The minimum direct gap across crystals of space group P4mm and the choice of a candidate

The aim of this numerical experiment is to find, among 8 crystals of space group P4mm, one whose minimum direct gap is 2.35 eV within 0.05 eV. The minimum direct gap is calculated with rSCAN in GPAW, one candidate at a time. The crystal structures were taken from an earlier relaxation with rev-vdW-DF2. To guide the search, we use the mean atomic mass, which is known for each candidate and is shown below.

```
candidate,mean atomic mass (u)
CdSnO2,66
GeSnO2,56
AlSbO3,39
LiSbO2,40
Al2TlPC,60
MgSnO2,44
ZnSnO2,54
GeSnSe2,87
```

Earlier results for crystals of space group P4mm show that those with a higher mean atomic mass mostly have a smaller minimum direct gap, and this guides the choice of the next candidate.

As the first candidate we take LiSbO2. Its minimum direct gap comes out at 1.98 eV.

Since the result lies below the target, we turn to a crystal with a lower mean atomic mass, namely AlSbO3 at 39 u. It gives 2.34 eV.

The crystal therefore matches the target within the tolerance and is the one the search was looking for.